Searching crystals that contain zirconium for a set shear modulus

Of 13 crystals that contain zirconium, we looked for one with a shear modulus of 96.5 GPa to within 5.0 GPa, calculating the shear modulus with PET-OMat-S in UPET 0.3.1 for one candidate at a time.

Earlier calculations had given the volume per atom for every candidate, as listed below.

| candidate | structure | volume per atom (Å³) |
|---|---|---|
| ZrTa3C4 | C2/m | 11.611 |
| Cs2ZrNi3F12 | R-3m | 17.091 |
| ZrInFeCo | F-43m | 15.358 |
| ZrHf3N2 | Amm2 | 15.686 |
| ZrCoNiSi2 | I-4m2 | 13.648 |
| ZrNi2IrSi4 | Pm | 14.304 |
| ZrCoP | half-Heusler | 15.361 |
| ZrHf3Al4N8 | P-3m1 | 10.478 |
| Sr2ZrVO6 | P4/mmm | 13.236 |
| ZrSi5N8 | I-4 | 10.742 |
| ZrO2 | fluorite | 11.169 |
| Zr4HfC2N3 | R-3m | 12.439 |
| ZrHfZn6 | I4mm | 16.643 |

In earlier results for crystals that contain zirconium, the shear modulus was mostly lower when the volume per atom was larger. The candidates were chosen with this in mind.

The shear modulus of ZrO2, the first candidate, was 104.5 GPa.

The result was above the target, so ZrTa3C4 came next, at a larger volume per atom of 11.611 Å³. It gave 185.3 GPa.

The step to ZrTa3C4 led away from the target, against expectation, so the volume per atom did not tell the whole story. The search continued. Since the result was too high, we chose ZrHf3N2, with a larger volume per atom of 15.686 Å³. It gave 96.7 GPa.

This was the crystal the search had been looking for, found after three runs.